This search looks for a crystal with a density of 14.388 g/cm³, within 0.300 g/cm³, among 13 crystals that contain tantalum. The density is calculated with LDA in VASP, one candidate at a time. For all candidates, the mean atomic mass is known in advance. It is listed in the following table.

| candidate | mean atomic mass (u) |
|---|---|
| Ta2NbSi6 (C222) | 69.26 |
| TaP (rock salt) | 105.96 |
| NaLiTa2O6 (Pmm2) | 48.78 |
| TaNb3C4 (Pm-3m) | 63.46 |
| TaNbB2O8 (I-4m2) | 35.29 |
| TaNbAlMo3 (Cmm2) | 98.11 |
| ScTaO4 (I-4m2) | 48.32 |
| TaWSi (Cmcm) | 130.96 |
| TaNbP2 (Pc) | 83.95 |
| TaMoN2 (P-6) | 76.23 |
| SrTaSeO2 (P4/mmm) | 75.91 |
| TaMo2N3 (P-6m2) | 69.15 |
| Ta3Ru5W2 (P4/mmm) | 141.59 |

The choice of candidates is guided by earlier results for crystals that contain tantalum. In these, the density is mostly higher when the mean atomic mass is higher.

Candidate one is ScTaO4. It yields 6.254 g/cm³. This result is too low. The next candidate therefore has a higher mean atomic mass. It is Ta3Ru5W2, with a mean atomic mass of 141.59 u. Its result is 15.801 g/cm³. The last two results define a straight line in mean atomic mass. This line meets the target near 127.79 u. TaWSi is nearest to that, at 130.96 u, and gives 14.179 g/cm³. This is the crystal the search was looking for. It was found after three runs.